The aim here is to find the biaxial strain in the (111) plane at which SiGe3C4 (P-43m) attains a volume per atom of 11.5 Å³, to within 0.1 Å³. The volume per atom is computed with PBEsol in VASP. Calculations are available only at the following settings: -3, -1.5, 0, +1.5 and +3 %.

At +1.5 %, the initial run returns 11.8 Å³. The current value is too high, and the physics offers a clear guide here: stretching a crystal usually gives it more volume. Following this, the search turns to -1.5 %, where the value is 11.2 Å³. Fitting a straight line to the last two results gives an estimate of about 0.0 %. The nearest available choice is 0 %, where the calculation returns 11.5 Å³. This meets the target of 11.5 Å³ within the tolerance, which concludes the search after three runs.